This section finds the strain along [0001] under uniaxial stress that gives CrSi2 (P6_422) a mean nearest-neighbour distance of 2.461 Å. The tolerance is 0.004 Å. LDA calculations in GPAW are used. Only the settings -2.4, -1.2, 0, +1.2 and +2.4 % can be used.

We start at -1.2 %. The result is 2.421 Å. The last result is too low, and stretching a crystal usually moves its atoms apart. The next setting is 0 %. It yields 2.440 Å. From a straight line through the last two points, the target lies at about +1.3 %. The run at +1.2 % gives 2.460 Å. That is close enough to 2.461 Å. No further runs are needed.